Search for a target entropy at 298 K among crystals of space group P-43m

Which of 8 crystals of space group P-43m has an entropy at 298 K of 23.2 J/(K·mol of atoms), within 0.4 J/(K·mol of atoms)? To answer this, the entropy at 298 K is computed for each candidate in turn, with PET-OMAD-S in UPET.

The candidates and their known mean atomic mass are listed below.

| candidate | mean atomic mass (u) |
|---|---|
| Sc4NiPd3Sb4 | 87.1 |
| Al3InP4 | 40.0 |
| SiSn7 | 107.4 |
| Ga3BAs4 | 65.0 |
| Al4AsP3 | 34.5 |
| In3BAs4 | 81.9 |
| Al3BAs4 | 48.9 |
| Zn4TeO3 | 54.6 |

Among crystals of space group P-43m, earlier calculations indicate that those with a higher mean atomic mass generally also have a higher entropy at 298 K, and the selection was made on this basis.

The search begins with Zn4TeO3, which gives 29.1 J/(K·mol of atoms).

Since the result is too high, Al4AsP3 is chosen next for its lower mean atomic mass of 34.5 u. Its calculated value is 23.2 J/(K·mol of atoms).

As the result lies within the tolerance, the search ended with this crystal.